# Search among crystals of three elements for a crystal with a set minimum direct gap

The question addressed is which of 12 crystals of three elements has a minimum direct gap of 1.3 eV, within 0.1 eV. The minimum direct gap is calculated one candidate at a time with PBE in FLEUR MaX-R8.1. Prior to these calculations, all structures were relaxed with rev-vdW-DF2. The following table gives the mean atomic mass, already known, for each candidate.

| candidate | structure | mean atomic mass (u) |
|---|---|---|
| GeSnSe2 | Pmn2_1 | 87.3 |
| GePbO2 | P4/nmm | 78.0 |
| WTeSe | Pnnm | 130.1 |
| W4Te7Se | P3m1 | 142.3 |
| Sn2SeS | P2_1/m | 87.1 |
| SnPbBr4 | C2/m | 107.6 |
| Ge8Se7S | Pm | 72.9 |
| ZnCd2F6 | Immm | 44.9 |
| CdSn3O4 | C2/m | 66.6 |
| SnBi4Te7 | P-3m1 | 154.0 |
| MoTeSe | P-6m2 | 100.8 |
| SrSnO2 | P4mm | 59.6 |

The selection is guided by a trend seen in earlier results for crystals of three elements: where the mean atomic mass is higher, the minimum direct gap is mostly smaller.

A first calculation was made for MoTeSe, giving 0.6 eV. To bring the result up, a candidate with a lower mean atomic mass is needed. The next calculation is for Ge8Se7S, with a mean atomic mass of 72.9 u, and gives 0.9 eV. The value is too low. The search moves to a lower mean atomic mass. For SrSnO2, with 59.6 u, the result is 1.3 eV. The result matches the target, 1.3 eV, and this crystal is accepted. The search is completed after three runs.